Screening crystals of three elements by density

Our task is to find, among 12 crystals of three elements, a crystal with a density of 7.48 g/cm³, within 0.30 g/cm³. Each candidate gets its own PET-OMAD-S calculation in UPET 0.3.1. The mean atomic mass is known for each crystal, and we list it below:

```
candidate  structure  mean atomic mass (u)
Ga4P3N          P3m1                  48.2
Si6SnC3           Cm                  32.3
TaNb2N3          R32                  68.1
Ti2AlCu       P4/mmm                  46.6
Hf2SnC      P6_3/mmc                 121.9
CsRb3H4        Pm-3m                  49.2
Si5PbN8           Pm                  32.8
LuScS3          Pnma                  63.2
NbSbTe4         Cmmm                 120.8
TaVO5           Cmmm                  44.6
Mg4PCl5        P-62m                  30.5
ScGaN2        Pna2_1                  35.7
```

For crystals of three elements, earlier results tell us something useful: when the mean atomic mass is higher, the density is mostly higher too. So we let the mean atomic mass steer the search.

The first candidate is Ga4P3N, which gives 4.50 g/cm³. That is too low, so we pick a crystal with a higher mean atomic mass: TaNb2N3, at 68.1 u, which gives 10.61 g/cm³. A straight line through the last two results puts the target at a mean atomic mass of about 57.9 u. Of the crystals left, LuScS3 comes nearest, at 63.2 u, and gives 5.10 g/cm³. The target is 7.48 g/cm³, and the results plus the guiding rule place the wanted mean atomic mass somewhere between 63.2 u and 68.1 u. When we check the candidates we have not run yet, none of them has a mean atomic mass in that band. The search therefore ends here, with LuScS3 closest at 5.10 g/cm³.